# Search among crystals that contain tellurium for a given mean nearest-neighbour distance

I want to find which of the 10 crystals that contain tellurium reaches a mean nearest-neighbour distance of 2.7858 Å, within 0.0100 Å. To answer this I calculate one candidate at a time with rev-vdW-DF2 in VASP. Known values of the mean atomic mass for all candidates:

```
candidate	structure	mean atomic mass (u)
TaPtTe2Se2	P2/m	132
Sn2Te3S	P3m1	109
Pb4P2Te2S5	R-3m	100
ReMo3Te8	Pmm2	125
Hf2W2Te7Se	P3m1	141
Ge8TeSe4S3	Pm	70
V2Te3Se	P3m1	94
FeSbTe2S2	P-6m2	83
BiSb3Te5Se	Cm	129
Bi3SbTe6	R3m	151
```

My choice follows a trend from earlier results for crystals that contain tellurium: a higher mean atomic mass mostly means a larger mean nearest-neighbour distance.

I began with BiSb3Te5Se. Its mean nearest-neighbour distance comes out as 2.9910 Å.

Since the result is above the target, I picked a crystal with a lower mean atomic mass: Pb4P2Te2S5, at 100 u. It gives 2.8477 Å.

From the last two runs, a straight line reaches the target at a mean atomic mass of about 87 u. I took FeSbTe2S2 (83 u), the nearest one left, and got 2.7817 Å.

This is the crystal I was looking for, so the search ends here.